Finding the share of Ga replaced by Al at which Ga5Sb4As (Cm) reaches a target density

Calculations with LAK in VASP 6.6.1 were used to determine the share of Ga replaced by Al at which Ga5Sb4As (Cm) attains a density of 4.40 g/cm³, within 0.06 g/cm³. Within this study, runs can be made at 0, 20, 60, 80 and 100 % and at no other setting.

We started at 0 %, which gives 5.17 g/cm³.
20 % was tried next, because the first run, made at the end of the range of settings, gave a value that was too high and left candidates on one side only. It gave 4.92 g/cm³.
The linear estimate from the last two runs is about 62 %. Choosing the nearest setting, 60 %, gives 4.44 g/cm³.
This lies within the tolerance, and the search for 4.40 g/cm³ ended after three runs.

The runs described above are listed below in the order in which they were performed.

| share replaced (%) | density (g/cm³) |
|---|---|
| 0 | 5.17 |
| 20 | 4.92 |
| 60 | 4.44 |